We search 15 crystals of three elements for a crystal with a minimum direct gap of 1.530 eV, accepting deviations up to 0.100 eV. Each candidate is calculated separately with LDA in PySCF. The geometries entering the calculations had been obtained earlier by relaxation with r2SCAN.

To guide the search, we use the mean atomic mass, which is known for each candidate and is shown below.

```
candidate     structure  mean atomic mass (u)
Al3SbAs2          I-4m2                    59
K2SnI6           P4/mnc                   106
Pb3Te2Se          P-3m1                   159
LaSc3N4           P-43m                    41
ZrSO       half-Heusler                    46
ZrSeO      half-Heusler                    62
GaTlSe2          I4/mcm                   108
ZrGe5Pb4            I-4                   128
AlCuS2         P6_3/mmc                    39
IrSbTe            P2_13                   147
HfSiO4          P-42_1m                    45
Hf3TiO8           P-4m2                    59
KCaI3            P4/mbm                    92
Pb5SeS4            C2/m                   124
K3AuO             Pm-3m                    66
```

Among crystals of three elements, a higher mean atomic mass has in earlier results mostly gone together with a smaller minimum direct gap. The search uses this to decide which candidate to try. The search starts with K3AuO, whose minimum direct gap is calculated to be 0.481 eV. Since the result lies below the target, we turn to a crystal with a lower mean atomic mass, namely AlCuS2 at 39 u. It gives 1.527 eV. Since the value falls inside the tolerance, the search ends here with this crystal as the one sought.